Objective: find the biaxial strain in its plane at which the minimum direct gap of InS (single layer) reaches 1.45 eV, within 0.05 eV. Method: r2SCAN calculations in VASP. Structures: relaxed in advance with PBEsol, not with the method used for these values. The set of permitted settings is 0, +1.5, +3 and +6 %. Runs outside this set are not possible.

At 0 %, the first result is 2.51 eV. Result of the first run, made at an extreme setting: too high. This leaves settings on one side only. +1.5 % is run next and gives 2.22 eV. By a linear estimate, the target lies at about +5.5 %. Running at the nearest available setting, +6 %, gives 1.46 eV. 1.46 eV at +6 % is within tolerance. The search is complete.